The goal is a minimum direct gap of 3.789 eV, with a tolerance of 0.100 eV. We go through 14 crystals of space group Imm2 one at a time and calculate the minimum direct gap with HSE06 in the unnamed plane-wave code. Before these calculations, we relax all crystal structures with PBEsol.

The mean atomic mass of each candidate is already known and appears in the table below.

```
candidate      mean atomic mass (u)
SiGeSnCO8                        30
Ga2InN3                          49
GaIn2P3                          65
Zn2CdO3                          49
AlInBAs3                         63
AlGa2N3                          35
MgZn2O3                          34
Zn2GeO3                          42
Sc2GeTe2Se2                      82
Si2GeSnO8                        31
GaIn2N3                          57
ScAlInAs3                        69
Ga2InAs3                         80
Na3LiAgBr2Cl3                    45
```

The search draws on earlier results for crystals of space group Imm2, which show that a higher mean atomic mass mostly comes with a smaller minimum direct gap.

For the first candidate, AlInBAs3, the calculation yields a minimum direct gap of 0.898 eV.

The result lies below the target. We move to a lower mean atomic mass and take SiGeSnCO8 (30 u), which yields 3.873 eV.

This crystal matches the target of 3.789 eV, so no further candidate is needed.